Calculations with PBE, run in the unnamed plane-wave code, are used to find the uniaxial strain along z at which TiO2 (rutile) has a band gap of 1.79 eV to within 0.01 eV. Runs can be performed only at 0, +0.6, +1.2, +1.8, +2.4 and +3 %.

The first run, at +1.8 %, gives 1.81 eV.
As the value is too high and the direction is not yet known, the next run is at +3 %. It yields 1.77 eV.
From the last two runs, a linear estimate places the target at roughly +2.40 %. The run at +2.4 %, the nearest setting, yields 1.79 eV.
This is within the tolerance, so the search ends.